Task: find which of 9 films with (010) faces has a minimum direct gap of 1.47 eV within 0.10 eV, calculating the minimum direct gap with PBEsol in the unnamed code for one candidate at a time.

Each candidate's mean nearest-neighbour distance, taken from earlier calculations, is listed below.

```
candidate           crystal structure    film  mean nearest-neighbour distance (Å)
CsCN(010)                        Amm2  11.5 Å                               1.8551
SnO2(010)                        Pbca   9.7 Å                               2.0092
AlGa4InAs6(010)                    Cm  12.2 Å                               2.4514
Li3Al2GaO6(010)                  C2/m   4.3 Å                               1.8603
Mg5Se2S3(010)                      Cm   6.1 Å                               2.4154
YScN2(010)                       C2/m   5.0 Å                               2.1517
Ga3InSb2AsP(010)                   Cm  10.5 Å                               2.4673
TlAgTe(010)                      Pnma   4.8 Å                               2.8479
Li3AlGa2Se3S3(010)                 Cm  11.0 Å                               2.3708
```

Earlier results for films with (010) faces show that those with a larger mean nearest-neighbour distance mostly have a smaller minimum direct gap. This guides the choice.

First: YScN2(010), giving 0.33 eV. Below the target, so a smaller mean nearest-neighbour distance is needed: Li3Al2GaO6(010), at 1.8603 Å, gives 2.43 eV. A straight line through the last two results puts the target at a mean nearest-neighbour distance of about 1.9935 Å. Nearest among those left is SnO2(010) (2.0092 Å), which gives 1.80 eV. The search closes without a find. Between 2.0092 Å and 2.1517 Å, where the results and the guiding rule put the mean nearest-neighbour distance of the wanted crystal, there is no untried candidate. Of all results, the one for SnO2(010) came closest, at 1.80 eV.